**Mean nearest-neighbour distance of NbO2 (I4_1/a) as a function of pressure**

The aim was to find the pressure at which the mean nearest-neighbour distance of NbO2 (I4_1/a) reached 1.9442 Å, within 0.0005 Å. This was answered with PBEsol calculations in CP2K 2026.2. The set of settings was fixed in advance at 0, 1.5, 3 and 6 GPa, so runs could be made at these values only.

The run at 1.5 GPa came first and gave 1.9518 Å. The result up to this point was too high, and pressure usually brings the atoms closer together. The search therefore went on with 3 GPa, which gave 1.9493 Å. A straight line through the last two runs reached the target at about 6.1 GPa. The nearest setting available, 6 GPa, gave 1.9444 Å. This was close enough to 1.9442 Å, and the search was closed after three runs.